# Finding a crystal with the wanted Debye temperature among crystals that contain hydrogen

Among 12 crystals that contain hydrogen, I wanted one with a Debye temperature of 306 K, to within 10 K. The Debye temperature was calculated with PET-OMAD-S in UPET 0.3.1 for one candidate at a time. Earlier calculations already give the volume per atom for all candidates. Here they are:

```json
[
  {"candidate": "MgZrH6", "structure": "R-3m", "volume per atom (Å³)": 6.76},
  {"candidate": "Na4H3F", "structure": "Pm-3m", "volume per atom (Å³)": 13.36},
  {"candidate": "CaAlSiH", "structure": "P3m1", "volume per atom (Å³)": 16.73},
  {"candidate": "Ba2RuH6", "structure": "Fm-3m", "volume per atom (Å³)": 13.96},
  {"candidate": "CaGaSnH", "structure": "P3m1", "volume per atom (Å³)": 19.47},
  {"candidate": "Li4H3I", "structure": "Pm-3m", "volume per atom (Å³)": 15.70},
  {"candidate": "LuHO2", "structure": "Pmn2_1", "volume per atom (Å³)": 10.85},
  {"candidate": "SrH2", "structure": "fluorite", "volume per atom (Å³)": 16.14},
  {"candidate": "BaHI", "structure": "P4/nmm", "volume per atom (Å³)": 27.58},
  {"candidate": "LuH2", "structure": "fluorite", "volume per atom (Å³)": 10.23},
  {"candidate": "K4H3F", "structure": "Pm-3m", "volume per atom (Å³)": 20.87},
  {"candidate": "NaH", "structure": "rock salt", "volume per atom (Å³)": 13.79}
]
```

In earlier results for crystals that contain hydrogen, the Debye temperature is mostly lower when the volume per atom is larger. This trend guides the choice.

1. I began with Na4H3F and got 507 K.
2. Above the target, so I went to a larger volume per atom. K4H3F (20.87 Å³) gives 307 K.

That is close enough to 306 K, so the search ends with this crystal.